**Locating the biaxial strain in the (0001) plane at which GaIn2N3 (P-3m1) reaches a target elastic constant C44**

The aim is to find the biaxial strain in the (0001) plane that brings the elastic constant C44 of GaIn2N3 (P-3m1) to 92 GPa, within 1 GPa. We answer this with PBEsol in Quantum ESPRESSO. The available settings are limited to 0, +1, +2 and +3 %.

At 0 %, the first calculation yields 103 GPa. The result at the extreme setting exceeds the target, which leaves settings on a single side. Of these, +1 % is the next to run, and it returns 100 GPa.

A linear estimate from the last two runs places the target near +3.7 %. We run the closest available setting, +3 %, and obtain 92 GPa. This satisfies the tolerance, and the search concludes.